Adjusting biaxial strain in the (10-10) plane to reach a target volume per atom for MgHgSe2 (R3m)

Which biaxial strain in the (10-10) plane gives MgHgSe2 (R3m) a volume per atom of 28.7 Å³, within 0.1 Å³? Each run is a PBEsol calculation in SIESTA. Calculations can be done at -2, -1, 0, +1 and +2 % only.

Initial setting 0 % gives 28.2 Å³.

The last result is too low, and stretching a crystal usually gives it more volume. The next run therefore uses +2 % and gives 28.6 Å³. This meets the target within the tolerance, and no further runs are needed.